WO3 (ReO3 type): biaxial strain in the (001) plane required for a target strain normal to the plane

At what biaxial strain in the (001) plane does the strain normal to the plane of WO3 (ReO3 type) come to 0.15 %, within 0.01 %? This is settled by calculations with PBE in SIESTA 5.4.2. Calculations are available only at -1, -0.5, +0.5 and +1 %.

The initial run at +0.5 % yields -0.07 %.
The result is too low, and because a crystal that is stretched in a plane usually gets thinner across it, the search moves to -1 %, where the value is 0.15 %.
This lies within the tolerance, and the search ends after two runs.